So we have 13 crystals that contain gallium to pick from. Target shear modulus: 45.6 GPa, tolerance 3.0 GPa. Calculations are PBE in VASP, one crystal at a time. We already know the mean nearest-neighbour distance of each candidate from earlier calculations. Here they are.

| candidate | structure | mean nearest-neighbour distance (Å) |
|---|---|---|
| GaInCdSe4 | I-4 | 2.5180 |
| SrGa3 | Cu3Au type | 3.2037 |
| Al2Ga3InN6 | P-4m2 | 1.9599 |
| AlGa5As2P4 | P3m1 | 2.3748 |
| GaInAsN | I2_12_12_1 | 2.2121 |
| Al2GaIn3N6 | P31m | 1.9758 |
| Ga2InN3 | P6_3mc | 1.9932 |
| GaP | R-3m | 2.3095 |
| AlGaBiP | Pmm2 | 2.5222 |
| AlGaIn2S6 | P-6m2 | 2.4606 |
| Al2Ga2Sb3As | Pm | 2.5787 |
| Al2Ga2InSb5 | Imm2 | 2.7082 |
| Sc5GaN6 | C2/m | 2.2203 |

In crystals that contain gallium, earlier results link the two the other way round. A larger mean nearest-neighbour distance mostly means a lower shear modulus. We let that steer the choice. For Sc5GaN6, the shear modulus is 136.0 GPa. That's our starting point. The value is too high, so we move to a larger mean nearest-neighbour distance. We take SrGa3 (3.2037 Å) and get 26.5 GPa. Below target. Next is Al2Ga2InSb5, whose mean nearest-neighbour distance is smaller, at 2.7082 Å. We get 26.9 GPa. Too low. So next we want a smaller mean nearest-neighbour distance. That's AlGaBiP, at 2.5222 Å. It gives 29.4 GPa. That's below the target. We go for a smaller mean nearest-neighbour distance: AlGa5As2P4, with 2.3748 Å. Result: 44.6 GPa. This crystal fits. The search ends here.